### Search for the share of Pt replaced by Au that gives TiPt8 (I4/mmm) a target formation energy

At which share of Pt replaced by Au does TiPt8 (I4/mmm) have a formation energy of −0.46 eV/atom? A deviation of up to 0.02 eV/atom is accepted. The search uses PBEsol calculations run in the unnamed plane-wave code. Runs are possible only at the following settings: 0, 37.5, 50, 87.5 and 100 %.

A first run at 100 % gives −0.12 eV/atom.

The first run used a setting at one end of the range. Its result was too high. Only settings on one side now remain. The next run uses 50 %. It gives −0.30 eV/atom.

Drawing a straight line through the last two runs puts the target at about 6 %. The run is made at 0 %, as close as possible. It gives −0.47 eV/atom.

The target of −0.46 eV/atom is met within the tolerance. The search stops here.